### Search over biaxial strain in the (001) plane for a target mean nearest-neighbour distance in TaWMo2P4 (Amm2)

Task: find the biaxial strain in the (001) plane at which the mean nearest-neighbour distance of TaWMo2P4 (Amm2) reaches 2.4836 Å, within 0.0020 Å. Calculations use r2SCAN in VASP. The available settings are limited to -1, 0, +1 and +2 %, and no runs are possible in between.

The initial calculation is made at +1 % and returns 2.4733 Å. Status: the value is too low. It is known that stretching a crystal usually moves its atoms apart. Setting +2 % lies on the side this indicates, and its result is 2.4825 Å. That meets the target of 2.4836 Å within the set tolerance, so no further runs are needed.